This page tracks a search for the share of Si replaced by Ge that brings the density of states near the Fermi level of ZrHfCo4Si4 (Cmmm) to 0.57 states/eV per atom within 0.01 states/eV per atom, with each run done in SIESTA 5.4.2 at the WC level. The settings open to us are 0, 25, 50, 75 and 100 %, and no runs are possible in between.

The search begins at 75 %, where the value is 0.69 states/eV per atom. Because the result is too high and the trend is not yet known, a second calculation follows at 100 %, with 0.72 states/eV per atom. The value changed in the wrong direction, so we go to the other side, to 50 %, and get 0.65 states/eV per atom. That moved in the right direction without reaching the target, so we continue to 25 % and get 0.61 states/eV per atom. The last step went the right way but not far enough, so the next run goes further, to 0 %. It gives 0.57 states/eV per atom. This meets the tolerance, and the search is finished.